The goal is a lattice parameter c of 20.2327 Å for Hg2BiCl (R3m), give or take 0.0600 Å. The question is what pressure gets there. We use PBE calculations in GPAW to find out. Runs were possible at a fixed set of settings only. These were 0, 0.5, 1 and 1.5 GPa.

The first run is at 0 GPa. It gives 21.4245 Å. The search tries 0.5 GPa next and gets 21.0679 Å. The reason for this choice is simple. The value was too high, and pressure usually shortens the lattice parameters.

A linear estimate puts the target at roughly 1.67 GPa. We try 1.5 GPa, the nearest setting, and get 20.2242 Å. That is within the tolerance, and the search ends.

For reference, the table shows each run from the search above, in the order they were made.

```
pressure (GPa)    c (Å)
0               21.4245
0.5             21.0679
1.5             20.2242
```